# Searching crystals that contain niobium for a target longitudinal speed of sound

Among 10 crystals that contain niobium, we seek one whose longitudinal speed of sound is 7.3 km/s, within 0.1 km/s. Calculations with PET-OMat-S in UPET check the candidates one at a time. Earlier calculations supply one number per candidate: its mean nearest-neighbour distance. The table gives these numbers.

| candidate | structure | mean nearest-neighbour distance (Å) |
|---|---|---|
| TaNbSi2 | Pmmm | 2.60 |
| Ti4NbN5 | I4/m | 2.11 |
| NbGa2Ni9 | P4/mmm | 2.53 |
| Ta2Nb3V2C7 | R3m | 2.18 |
| TaNbGe2BiSb | Imm2 | 2.80 |
| Ta2NbAsO10 | Cm | 1.88 |
| Hf2NbMo3N6 | P-62m | 2.21 |
| NbVW2Si4Ge4 | Pmmm | 2.65 |
| TaNbWMo3 | Cmm2 | 2.75 |
| ZrNb2PdSi4 | Pm | 2.51 |

Earlier results give a useful hint, at least for crystals that contain niobium. The mean nearest-neighbour distances and longitudinal speeds of sound mostly move in opposite directions. So a candidate with a larger mean nearest-neighbour distance likely has a lower longitudinal speed of sound. The search begins with NbGa2Ni9. The calculation gives 5.9 km/s. Too low. Hf2NbMo3N6 has a smaller mean nearest-neighbour distance, namely 2.21 Å, so it comes next. It gives 7.3 km/s. So the search has found its crystal. It took two runs.